Among 10 films that contain sulfur, the task is to identify a crystal whose ionisation energy equals 6.291 eV within 0.060 eV. Each candidate in turn is calculated with rev-vdW-DF2 in CP2K 2026.2. All structures entering these calculations had previously been relaxed with PBE.

The band gap of each candidate, known from earlier calculations, is listed in the table below.

```
candidate        crystal structure                    film  band gap (eV)
Cd3TeS2(11-20)               P-3m1                   8.0 Å          0.292
TaAgS3(110)                   Cmcm                   6.6 Å          0.408
ZrHfSO3(010)                     –  10 Å, S at the surface          2.350
ScInS3(10-10)             P6_3/mmc                   7.2 Å          0.963
ZnHgS2(11-20)                 P3m1                   8.0 Å          1.420
Ge3TeSeS(010)                   Cm                   8.0 Å          0.766
ReMoTe2S2(110)                Imm2                  10.2 Å          0.196
Zn3Cd2S5(11-20)                R3m                   7.9 Å          1.954
AgGaS2(110)                  I-42d                   6.1 Å          1.822
TlBiSeS(100)                  C2/m                  22.6 Å          0.629
```

Earlier results for films that contain sulfur indicate that a larger band gap mostly goes together with a higher ionisation energy. The choice of candidates was based on this.

For AgGaS2(110), the first candidate, the ionisation energy is 6.194 eV. This is too low, so a crystal with a larger band gap is tried next: Zn3Cd2S5(11-20), whose band gap is 1.954 eV. It gives 6.283 eV. This value meets the target within the tolerance, so this crystal is the one being looked for.